We seek the strain along [0001] under uniaxial stress that brings the density of InAlN2 (P3m1) to 5.39 g/cm³. The tolerance is 0.01 g/cm³. Calculations use PET-MAD-S 1.6 in UPET 0.3.1. Calculations are available only at 0, +1, +2 and +3 %.

A first run at +2 % yields 5.42 g/cm³. The value so far is too high. Since stretching a crystal usually lowers its density, the next run uses +3 %. It gives 5.39 g/cm³. It matches the target of 5.39 g/cm³ within the tolerance. No further runs are needed.